La3Al2FeO9 (Cmmm), transverse strain. Want −0.353 %, within 0.040 %. Will scan strain along [010] under uniaxial stress. r2SCAN calculations in VASP 6.6.1. We can compute at -1.6, -0.8, +0.8 and +1.6 % and at no other settings.

At +0.8 % the value is −0.183 %.

+1.6 % is next, because a crystal that is stretched in one direction usually shrinks across it and the value so far is too high. It gives −0.362 %. Close enough to −0.353 %. Search done after two runs.